At which pressure does the lattice parameter a of ZrO2 (P4_2/nmc) reach 3.6045 Å, within 0.0020 Å? Calculations with PBE in CP2K 2026.2 answer this. The accessible settings are limited to 0, 2.5, 5 and 7.5 GPa.

At 0 GPa, the first result is 3.6304 Å.
With the value too high and given that pressure usually shortens the lattice parameters, the next run uses 5 GPa. It gives 3.6050 Å.
The result is within the tolerance, so the search stops here, after two runs.